Which pressure brings the lattice parameter b of CS2 (Cmce) to 5.185 Å within 0.020 Å? HSE06+D3 runs in VASP decide it. Settings other than 0, 0.5, 1 and 2 GPa cannot be run.

Run 1, at 1 GPa, gives 5.304 Å.

Because pressure usually shortens the lattice parameters and the current value is too high, 2 GPa is tried next. It gives 5.196 Å.

This lies within tolerance. No further runs are needed.